**A search of crystals that contain arsenic for a chosen longitudinal speed of sound**

The question is which of 11 crystals that contain arsenic has a longitudinal speed of sound of 7.3 km/s, within 0.1 km/s. The longitudinal speed of sound is calculated with LDA in CP2K 2026.2, one candidate at a time.

Values of the volume per atom from earlier calculations are available for all candidates and are shown below.

| candidate | structure | volume per atom (Å³) |
|---|---|---|
| Ga2AsP | P3m1 | 20.92 |
| AlIn2Sb2As | P3m1 | 29.80 |
| ZnAl2SiAs4 | I-42m | 21.59 |
| Al4AsP3 | P3m1 | 20.57 |
| GaIn2As2P | I-4m2 | 24.87 |
| Al4AsP3 | P-43m | 20.56 |
| AlGa2SbAs2 | P3m1 | 24.13 |
| Al4Sb3As | P-43m | 26.79 |
| RbSnAs | P6_3mc | 31.37 |
| In4AsP3 | I-42m | 25.55 |
| GaAl3As4 | P-43m | 22.30 |

Earlier results for crystals that contain arsenic show that those with a larger volume per atom mostly have a lower longitudinal speed of sound, and this guides the choice of candidates.

Starting with In4AsP3, the calculation gives 4.7 km/s.

The value is too low, which points to a smaller volume per atom. The next choice, Al4AsP3 (P-43m) at 20.56 Å³, yields 7.3 km/s.

The result lies within the allowed deviation from the target, and this crystal ends the search.